Calculations with optB88-vdW in CP2K 2026.2 are used to find at which biaxial strain in its plane the ionisation energy of PtSnSe4 (single layer) comes to 5.79 eV, within 0.01 eV. The choice of setting is limited to 0, +0.75, +1.5 and +2.25 %.

At 0 %, the first run gives 5.69 eV.

The first run was at an end of the available range, and the result came out too low. This leaves settings on one side only. The next choice is +0.75 %, which gives 5.74 eV.

A straight line through the last two runs reaches the target at about +1.50 %. The nearest available setting is +1.5 %. It gives 5.79 eV.

That is close enough to 5.79 eV. No further runs are needed.